The question here is which share of P replaced by As sets the lattice parameter c of Co2P (Pnma) to 6.628 Å, within 0.020 Å, and we answer it with PET-OMat-S calculations in UPET 0.3.1. Calculations are possible at 0, 25, 75 and 100 % and at no intermediate or further settings.

The search begins at 0 %, where the result is 6.527 Å. A first result below the target at the outermost setting leaves only one direction open. The search therefore turns to 25 % and finds 6.639 Å. The value falls within the tolerance, and the search concludes here. By interpolation, we estimate that exactly 6.628 Å lies at about 22.5 %.